Tuning the minimum direct gap of GeO2 (rutile) by pressure

For GeO2 (rutile), the question is which pressure gives a minimum direct gap of 2.018 eV within 0.020 eV. Each run is a PBEsol calculation in VASP 6.6.1. The entries for this crystal cover 0, 3, 6 and 9 GPa and no other settings.

The search begins at 0 GPa with a result of 1.561 eV. Because the first run, at the end of the range, gave too low a value, all remaining candidates lie on one side. The next is 6 GPa, with a result of 1.863 eV. A straight line through the last two runs reaches the target at about 9.1 GPa. The nearest available setting, 9 GPa, gives 2.009 eV. The result meets the target of 2.018 eV within the tolerance. The search is complete.